### Finding the biaxial strain in the (001) plane that gives CrMo2N3 (Cmc2_1) a chosen mean nearest-neighbour distance

What biaxial strain in the (001) plane gives CrMo2N3 (Cmc2_1) a mean nearest-neighbour distance of 2.1141 Å, within 0.0010 Å? PET-OMat-S calculations in UPET 0.3.1 provide the answer. The choice is limited to -1.2, 0, +1.2 and +2.4 %, since runs are possible only there.

At 0 %, the first run gives 2.1022 Å. +1.2 % comes next and gives 2.1142 Å. It was chosen because the value so far is too low and stretching a crystal usually moves its atoms apart. This meets the target of 2.1141 Å within the tolerance after two runs.